## Selecting one of the crystals of space group R3m by mean nearest-neighbour distance

This section searches 12 crystals of space group R3m for one with a mean nearest-neighbour distance of 1.954 Å within 0.030 Å. Each candidate's mean nearest-neighbour distance is calculated in turn with SCAN, using VASP. Each candidate's mean atomic mass is known beforehand and is given in the table below.

| candidate | mean atomic mass (u) |
|---|---|
| SiPbSb2 | 119.70 |
| Si2Ge3Sn2C | 65.44 |
| GaInSbN | 80.08 |
| NaSiNO | 20.27 |
| AlInBiAs | 106.43 |
| Tl3AsSe3 | 132.14 |
| Ta2AlC | 100.22 |
| Zr4NiPt3Ge4 | 108.28 |
| InAlN2 | 42.45 |
| Zn2TeSe | 84.33 |
| Ga5Sb2P3 | 68.51 |
| HfVWC2 | 87.46 |

Among crystals of space group R3m, a higher mean atomic mass has mostly gone with a larger mean nearest-neighbour distance in earlier results. This trend is used to choose which candidate to try.

1. The first candidate is Zr4NiPt3Ge4, whose mean nearest-neighbour distance comes out at 2.594 Å.
2. This is too high, so a crystal with a lower mean atomic mass comes next: InAlN2, whose mean atomic mass is 42.45 u. It gives 1.946 Å.

That matches the target of 1.954 Å to within tolerance, so this crystal is the one sought, found after two runs.